### Search among crystals that contain tantalum for a target formation energy

We require a crystal, from 9 crystals that contain tantalum, whose formation energy is -1.99 eV/atom (tolerance 0.08 eV/atom). Each candidate is calculated in turn with SIESTA 5.4.2 at the LDA level. The following table gives the known mean atomic mass for every candidate.

```
candidate	structure	mean atomic mass (u)
TaNbC2	C2/m	74.47
TaPd	P4/nmm	143.69
Hf3TaC4	Pm-3m	95.56
TaSbSe4	Cm	103.10
Cs2RbTaSe8	I-42m	97.00
TaNbC	P2/m	95.29
TaNb3O8	P2/m	48.97
Ta2SbAsO8	P1	57.21
TaSn2BiO6	Pmm2	72.33
```

Earlier results for crystals that contain tantalum show that those with a higher mean atomic mass mostly have a higher formation energy. This guides the choice of candidates.

Starting with TaNbC2, the formation energy comes out at -0.71 eV/atom.

Since the value is too high, the search moves to a lower mean atomic mass and takes TaNb3O8 (48.97 u), which yields -3.02 eV/atom.

The straight line through the two latest results meets the target at a mean atomic mass of about 60.34 u. Among the remaining crystals Ta2SbAsO8, with 57.21 u, is closest, and its result is -2.48 eV/atom.

The last two results, joined by a straight line, point to a mean atomic mass of about 64.69 u. TaSn2BiO6, with 72.33 u, is the closest remaining candidate and gives -1.96 eV/atom.

The result lies within tolerance of the target of -1.99 eV/atom, so the search closes with this crystal.